Which of 14 aluminium-doped crystals has a maximum gap near the Fermi level of 5.074 eV, within 0.200 eV? The maximum gap near the Fermi level is calculated with PBEsol in Quantum ESPRESSO, one candidate at a time. Earlier calculations give the distance to the site's neighbours for every candidate, as shown in the following table.

| candidate | crystal structure | defect | mean distance to neighbours (Å) |
|---|---|---|---|
| RuSi | P2_13 | Al-doped, cell of 32 atoms | 2.71 |
| Y2Si2O7 | P2_1/m | Al-doped, cell of 44 atoms | 1.75 |
| Si3Ge3N8 | P-6 | Al-doped, cell of 28 atoms | 1.84 |
| InGaZnO4 | R3m | Al-doped, cell of 28 atoms | 1.83 |
| ZnSiO3 | R32 | Al-doped, cell of 40 atoms | 1.92 |
| Hf2GeO6 | C222 | Al-doped, cell of 36 atoms | 1.75 |
| Zn2HgTe2Se | I-4m2 | Al-doped, cell of 30 atoms | 2.64 |
| SiCO4 | C222_1 | Al-doped, cell of 24 atoms | 1.74 |
| GeO2 | Pbcn | Al-doped, cell of 24 atoms | 1.90 |
| Mn3Zn2O8 | P6_3mc | Al-doped, cell of 26 atoms | 1.93 |
| CaCd2P2 | P-3m1 | Al-doped, cell of 30 atoms | 2.74 |
| Sc3InN4 | C2/m | Al-doped, cell of 32 atoms | 2.15 |
| Cd2HgS3 | I-4m2 | Al-doped, cell of 30 atoms | 2.29 |
| ZnTe | zinc blende | Al-doped, cell of 32 atoms | 2.68 |

The choice is guided by earlier results for aluminium-doped crystals, in which a larger distance to the site's neighbours mostly coincides with a smaller maximum gap near the Fermi level.

The first candidate is Al-doped CaCd2P2, with a maximum gap near the Fermi level of 0.643 eV.

Being below the target, this calls for a smaller distance to the site's neighbours. Al-doped Si3Ge3N8, at 1.84 Å, gives 3.087 eV.

This lies below the target. With its smaller distance to the site's neighbours of 1.74 Å, Al-doped SiCO4 is calculated next and gives 6.233 eV.

The result exceeds the target. The next candidate therefore has a larger distance to the site's neighbours: Al-doped InGaZnO4 (1.83 Å), which gives 1.319 eV.

The value is too low, so we turn to Al-doped Y2Si2O7, whose distance to the site's neighbours is smaller at 1.75 Å. Its result is 5.188 eV.

With a result inside the tolerance, this is the crystal sought, found after five runs.